Of 11 crystals that contain tellurium, which reaches a minimum direct gap of 0.5 eV (tolerance 0.1 eV)? Each candidate is calculated in turn with HSE06@PBE in GPAW 26.7.0. Before these calculations, each structure was relaxed with PBEsol. Each candidate's mean atomic mass is already available:

\begin{tabular}{lr}
\hline
candidate & mean atomic mass (u) \\
\hline
K2TeI3Br3 (R3m) & 91.80 \\
GeSnTe2 (Cm) & 111.63 \\
LiAlTe2 (I-42d) & 72.28 \\
Rb2Te (antifluorite) & 99.51 \\
Zn3TeSeS (Imm2) & 72.46 \\
Mg3Ag2Te4 (P-43m) & 88.78 \\
Cd4HgTe5 (I-4) & 128.82 \\
ZnCdHgTe3 (Imm2) & 126.86 \\
SrAl2Te4 (I422) & 93.14 \\
CsLaTe2 (R-3m) & 131.75 \\
Li4TeSeO8 (Amm2) & 25.88 \\
\hline
\end{tabular}

The choice of candidate relies on earlier results for crystals that contain tellurium, in which a higher mean atomic mass mostly came with a smaller minimum direct gap.

1. Starting with Zn3TeSeS, the minimum direct gap comes out as 2.1 eV.
2. Since the value is above the target, GeSnTe2 follows, with its higher mean atomic mass of 111.63 u. It gives 0.5 eV.

This crystal meets the target within tolerance, found after two runs. End of search.